We wanted to find the biaxial strain in its plane at which the ionisation energy of WSe2 (single layer) came to 5.294 eV, within 0.006 eV, and answered this with PBEsol calculations in SIESTA 5.4.2. Only -1, 0, +1 and +2 % were open to calculation, so the answer had to be chosen from among these values.

At 0 %, the first calculation gave 5.256 eV. The value was too low. Since one run could not tell us the direction, we tried -1 % next and obtained 5.223 eV.

Treating the last two results as lying on a straight line gave an estimate of about +1.2 %, so the next run was made at +1 %, yielding 5.293 eV. This met the target: at +1 % the result was 5.293 eV.